Goal: a shear modulus of 35 GPa (tolerance 2 GPa) among 13 crystals of space group I-4m2. Method: LDA in SIESTA 5.4.2, one candidate per run.

The table below gives the volume per atom of each candidate, taken from earlier calculations.

| candidate | volume per atom (Å³) |
|---|---|
| Ga3As2P | 21.5 |
| Al2CuAsS2 | 19.2 |
| Ga3AsN2 | 14.3 |
| AlIn2N3 | 13.4 |
| Be5SeS4 | 14.2 |
| Mg3Te2Se | 30.5 |
| AlIn2Sb2P | 29.1 |
| Al2InSb3 | 30.3 |
| Al2CuAsTe2 | 25.1 |
| MgScS2I | 25.5 |
| Cd3Te2Se | 31.2 |
| BaNiAgP2 | 18.8 |
| Hg3Te2Se | 31.9 |

For crystals of space group I-4m2, earlier results show that a larger volume per atom mostly goes with a lower shear modulus, and I choose the next candidate on that basis. Starting candidate: MgScS2I, result 11 GPa. The result is below the target. Next came BaNiAgP2, with a smaller volume per atom of 18.8 Å³, which gave 34 GPa. This is the crystal the search was meant to find, and no further candidates need checking.